Sought is the share of Pd replaced by Pt at which Pd (fcc) has a linear thermal expansion coefficient at 300 K of 9.1 ×10⁻⁶/K (within 0.1 ×10⁻⁶/K). Calculations with PBEsol in VASP 6.6.1 are used for this. No settings other than 0, 25, 50, 75 and 100 % are accessible for the runs.

A first run at 0 % gives 10.3 ×10⁻⁶/K. Too high a value was returned by the first run, made at an extreme setting. This left settings on a single side, of which 50 % was taken next. It gave 9.1 ×10⁻⁶/K. The result lies close enough to the target, and no further runs are needed. In total, two runs were made.